Selection of a crystal from crystals of space group Cmcm by its Debye temperature

A crystal with a Debye temperature of 240.8 K, to within 10.0 K, is to be found among 13 crystals of space group Cmcm. Each candidate is calculated in turn with PET-OMat-S in UPET.

For each candidate, the volume per atom had already been calculated. These values are collected in the table below.

| candidate | volume per atom (Å³) |
|---|---|
| YSc3InN5 | 12.5 |
| ScZnAu | 18.5 |
| Li2NiAs2 | 16.7 |
| Na2NiAs2 | 21.2 |
| Al2Ru | 14.0 |
| FePd6Pt | 15.0 |
| Li2FeO4 | 10.9 |
| Mo3B | 13.2 |
| ScZnCu | 16.4 |
| CoRh | 12.7 |
| TaFeO4 | 13.5 |
| K2NiAs2 | 27.2 |
| Si3Ge | 21.1 |

For crystals of space group Cmcm, earlier results indicate that the Debye temperature mostly falls as the volume per atom rises. Candidates were therefore chosen on this basis.

First, CoRh is calculated, giving a Debye temperature of 421.7 K. Since the value is too high, a candidate with a larger volume per atom is chosen. ScZnAu (18.5 Å³) gives 243.8 K. The target of 240.8 K is matched within the tolerance by this crystal, and the search was closed after two runs.